On the biaxial strain in the (100) plane at which Pt7IrSi8 (Pm) attains a prescribed strain normal to the plane

For Pt7IrSi8 (Pm), the aim is a strain normal to the plane of -2.276 %, within 0.300 %, and the quantity to be varied is the biaxial strain in the (100) plane. The calculations were carried out at the PBE level in VASP. Calculations are, however, available only at -3, -1.5, +1.5 and +3 %, so the answer must be drawn from these settings alone.

A first calculation at -3 % produces 3.062 %. It is known that a crystal that is stretched in a plane usually gets thinner across it. As the result obtained so far is too high, the search moves accordingly to +1.5 %, where the value is -1.207 %. Taking the last two results to lie on a straight line gives an estimate of about +2.6 %, and the run is made at the nearest available setting, +3 %. It gives -2.389 %. As this is within the tolerance of the target, the search is complete, having required three runs in all.